### Search for a target band gap among crystals that contain aluminium

Which of 14 crystals that contain aluminium comes to a band gap of 3.6 eV, within 0.2 eV, was determined through successive LAK calculations in VASP 6.6.1, one candidate per run. The crystal structures used in these calculations had previously been relaxed with PBEsol. The mean atomic mass of each candidate is already known and is listed in the following table.

| candidate | mean atomic mass (u) |
|---|---|
| Sr2Al2GaGe (Pmm2) | 61.93 |
| ZnAlGa3CdO8 (R3m) | 38.71 |
| Al2GaInO6 (R3) | 33.45 |
| Lu2ScAlO6 (R3) | 51.79 |
| AlBAs2 (P-4m2) | 46.91 |
| Al4SbAs2P (Pm) | 51.31 |
| Zn2Al3 (C2/m) | 42.34 |
| BaAl2SnO6 (P4/mmm) | 40.60 |
| AlGaIn2O6 (R3) | 42.23 |
| TiAlCoAg (Pmmm) | 60.41 |
| AlNiCuRh (P4mm) | 63.03 |
| AlGaIn2O6 (P-6m2) | 42.23 |
| AlGa3As2N2 (Cmm2) | 51.75 |
| SrHfAl2O6 (Imm2) | 41.61 |

Earlier results for crystals that contain aluminium show that those with a higher mean atomic mass mostly have a smaller band gap, and this trend guided the choice.

The initial candidate, AlGaIn2O6 (P-6m2), has a calculated band gap of 2.8 eV.

Since the value falls short of the target, the next candidate is ZnAlGa3CdO8, whose mean atomic mass is lower at 38.71 u. Its result is 3.2 eV.

A linear estimate from the two latest results places the target near a mean atomic mass of 35.19 u. The nearest remaining crystal is Al2GaInO6 (33.45 u), which yields 4.1 eV.

The search ended without a match. Taken together, the results and the rule that guided the search place the sought crystal at a mean atomic mass between 33.45 u and 38.71 u, yet none of the remaining candidates falls within that interval. The closest value obtained was that of ZnAlGa3CdO8, at 3.2 eV.